**AuCl (I4_1/amd): finding the share of Cl replaced by Br that gives a target band gap**

The question addressed by these PBE+D3(BJ) calculations in VASP is at which share of Cl replaced by Br the band gap of AuCl (I4_1/amd) equals 1.756 eV, within a tolerance of 0.010 eV. Only the settings 0, 25, 50, 75 and 100 % were available for the runs.

At 75 %, the first calculation gives a value of 1.688 eV.
The result falls short of the target, and one run is not enough to tell which way to go. At 25 %, the second run yields 1.570 eV.
Turning back past the earlier setting, the next run at 100 % yields 1.753 eV, as the previous step moved away from the target.
The result lies within the tolerance, and the search is complete after three runs.